### Crystals that contain vanadium screened for a given mean nearest-neighbour distance

Calculations with PBEsol in the unnamed plane-wave code were run one candidate at a time to find which of 10 crystals that contain vanadium had a mean nearest-neighbour distance of 2.189 Å, within 0.030 Å. The known mean atomic mass of each candidate is given below.

| candidate | mean atomic mass (u) |
|---|---|
| VCl2 (fluorite) | 41 |
| Ta2V3CN4 (I4/mmm) | 58 |
| VMo3N4 (P-6m2) | 49 |
| ZrVMo2 (P2/m) | 84 |
| VSnO4 (Pmn2_1) | 39 |
| Ta5V2SiC6 (R3m) | 79 |
| ZrV3CN3 (Amm2) | 37 |
| V2CrWN2 (P4mm) | 61 |
| V2GaC (R3m) | 46 |
| V3WO8 (Cmmm) | 39 |

Among crystals that contain vanadium, earlier results indicated that the mean nearest-neighbour distance was mostly larger where the mean atomic mass was higher. The search was guided by this.

1. We started with ZrV3CN3, which gave 2.023 Å.
2. That was too low, so a crystal with a higher mean atomic mass came next: V2GaC, whose mean atomic mass was 46 u. It gave 2.167 Å.

This was the crystal in question, found after two runs.